WP2 (C2/m): strain normal to the plane controlled by biaxial strain in the (100) plane

We sought the biaxial strain in the (100) plane at which the strain normal to the plane of WP2 (C2/m) reaches 0.6 % within 0.1 %, using PBEsol calculations in VASP 6.6.1. Calculations are available only at the following settings: -2, -1, +1 and +2 %.

The first setting, -2 %, gives a value of 1.3 %. It is known that a crystal that is stretched in a plane usually gets thinner across it. As the value so far was too high, the search moved to -1 %, where the result was 0.6 %. The tolerance is thus satisfied, and the search terminates after two runs.